The aim is to find the share of Pb replaced by Ag at which PbO (P4/nmm) attains a lattice parameter c of 4.7567 Å (tolerance 0.0500 Å). Calculations with rev-vdW-DF2 in VASP 6.6.1 are used to answer this. The admissible settings are limited to 0, 6.25, 12.5 and 25 %.

The first run, at 25 %, gives 4.6475 Å. An extreme setting was used for the first run, and the resulting value fell short of the target. The remaining settings all lie on one side of it. Of these, 6.25 % came next and gave 4.9847 Å. The target lies between the results at 6.25 % and 25 %, so 12.5 % is tried next. It gives 4.8774 Å. Although the target of 4.7567 Å lies between the results for the neighbouring settings 12.5 % and 25 %, neither is within the tolerance. The closest result belongs to 25 %, namely 4.6475 Å. By linear interpolation, the target would be reached at approximately 19.1 %.